## Dependence of the electron affinity of LiCl (rock salt) on thickness of a film with (001) faces

Calculations with PBE+D3(BJ), performed in SIESTA 5.4.2, were used to establish at which thickness of a film with (001) faces the electron affinity of LiCl (rock salt) came to 0.455 eV within a tolerance of 0.010 eV. The calculations were restricted to 5.1, 7.6, 10.1 and 12.7 Å, and no other settings were available.

The initial setting was 5.1 Å, for which 0.647 eV was obtained.

Because the opening run sat at an extreme of the range and its result exceeded the target, the search continued from the one side left open. Setting 7.6 Å was tried next and yielded 0.526 eV.

The change was in the right direction but insufficient, so the setting was moved on to 12.7 Å, which gave 0.457 eV.

The value was within the tolerance, so the search concluded after three runs.